To find which of 10 crystals that contain zirconium has an effective electron mass of 0.60 mₑ within 0.03 mₑ, candidates are calculated singly with PBE in CP2K 2026.2. Before these calculations, all structures had been relaxed with PBEsol.

For each candidate, the band gap is known from earlier calculations:

```
candidate     structure  band gap (eV)
ZrHfGe2O8          Pmm2           1.13
PbZrO3             Pnma           2.62
ZrHf3O8            P2_1           3.81
Ba3ZrHf2O9       P4/mmm           3.31
Zr3HfO8            Amm2           4.12
Zr3Si3N8             C2           1.53
ZrSnPb2O6          I4mm           2.30
Zr6SnPbO8F12      F-43m           2.45
Sr2ZrSnO6          P4/m           3.32
Sr2ZrHfO6          Pmna           3.74
```

For crystals that contain zirconium, earlier results link the band gap to the effective electron mass: where the band gap is larger, the effective electron mass is mostly larger. The choice of candidates follows this.

A first calculation for Ba3ZrHf2O9 yields 0.49 mₑ.

Since the value is below the target, Sr2ZrHfO6 is chosen for its larger band gap of 3.74 eV. Its result is 0.61 mₑ.

The crystal matches the target of 0.60 mₑ. The search ends after two runs.